## Finding a wanted minimum direct gap among crystals of two elements

The aim is to find, among 12 crystals of two elements, one with a minimum direct gap of 10.658 eV ± 0.300 eV. Candidates are calculated one by one with PBE0 in VASP 6.6.1. Relaxation of the structures was done earlier with PBEsol, not with the method used here.

The table below gives the known mean atomic mass for each candidate.

```json
[
  {"candidate": "BN", "structure": "wurtzite", "mean atomic mass (u)": 12},
  {"candidate": "HfO2", "structure": "rutile", "mean atomic mass (u)": 70},
  {"candidate": "InN", "structure": "NiAs type", "mean atomic mass (u)": 64},
  {"candidate": "SiO2", "structure": "P4_12_12", "mean atomic mass (u)": 20},
  {"candidate": "SiO2", "structure": "P3_221", "mean atomic mass (u)": 20},
  {"candidate": "TiO2", "structure": "P3_221", "mean atomic mass (u)": 27},
  {"candidate": "AlP", "structure": "wurtzite", "mean atomic mass (u)": 29},
  {"candidate": "LuF3", "structure": "ReO3 type", "mean atomic mass (u)": 58},
  {"candidate": "PbSe", "structure": "rock salt", "mean atomic mass (u)": 143},
  {"candidate": "OsSe2", "structure": "Pnnm", "mean atomic mass (u)": 116},
  {"candidate": "Na3P", "structure": "P6_3/mmc", "mean atomic mass (u)": 25},
  {"candidate": "Ag2O", "structure": "Pn-3m", "mean atomic mass (u)": 77}
]
```

Among crystals of two elements, earlier results link a higher mean atomic mass to a smaller minimum direct gap in most cases. We use this to choose.

OsSe2 is calculated first. The minimum direct gap is 1.827 eV.

This is too low. A crystal with a lower mean atomic mass is next: BN, with 12 u. It gives 10.727 eV.

That is within the tolerance, so this crystal is the one sought. The search took two runs.